On the change in volume per atom of point defects in crystals that contain phosphorus and the search for a target value

To identify which of 10 point defects in crystals that contain phosphorus has a change in volume per atom of 3.8 % within 0.1 %, we compute the change in volume per atom of individual candidates sequentially with r2SCAN+rVV10 in the unnamed plane-wave code.

Previously calculated values of the distance to the site's neighbours are available for all candidates and are reported in the table that follows.

| candidate | crystal structure | defect | mean distance to neighbours (Å) |
|---|---|---|---|
| Ti5Ni4P4 | I4/m | Pt-doped, cell of 26 atoms | 2.619 |
| In6SbAs2P3 | P31m | 16.7% Pb | 2.795 |
| CdGeP2 | I-42d | Si-doped, cell of 32 atoms | 2.481 |
| AlGa3P4 | P-43m | Sn-doped, cell of 32 atoms | 2.517 |
| Ga3InP4 | Amm2 | Cd-doped, cell of 32 atoms | 2.484 |
| Ga5In2As2P5 | R3m | 16.7% Se | 2.544 |
| Al2Ga2As3P | R3m | Zn-doped, cell of 32 atoms | 2.406 |
| In3AgP2Se2 | P-4m2 | Cd-doped, cell of 32 atoms | 2.544 |
| Cu2AgPS4 | I-42m | Cd-doped, cell of 32 atoms | 2.516 |
| Al3InAs3P | Pm | Zn-doped, cell of 32 atoms | 2.428 |

As earlier results for point defects in crystals that contain phosphorus show, candidates whose distance to the site's neighbours is larger usually have a change in volume per atom that is larger as well. The search is steered by this trend.

The initial candidate, Pt-doped Ti5Ni4P4, returns a change in volume per atom of 2.0 %. With the result too low, In6SbAs2P3 with 16.7% Pb is selected for its larger distance to the site's neighbours (2.795 Å). Its calculated value is 3.8 %. The calculated value for In6SbAs2P3 with 16.7% Pb, 3.8 %, fulfils the target of 3.8 %, ending the search after two runs.